The aim is the pressure that brings the density of AlBiS3 (R3c) to 5.09 g/cm³ within 0.01 g/cm³. The calculations use optB88-vdW in SIESTA 5.4.2. Calculations are available only at 0, 0.5, 1 and 1.5 GPa.

The first run, at 0 GPa, gives 4.97 g/cm³. It is known that pressure raises the density. As the result was too low, the search moved to 1 GPa and obtained 5.06 g/cm³. From the last two runs, a linear estimate puts the target at about 1.33 GPa. The closest available setting is 1.5 GPa, which gives 5.09 g/cm³. This result lies within the tolerance, which ends the search after three runs.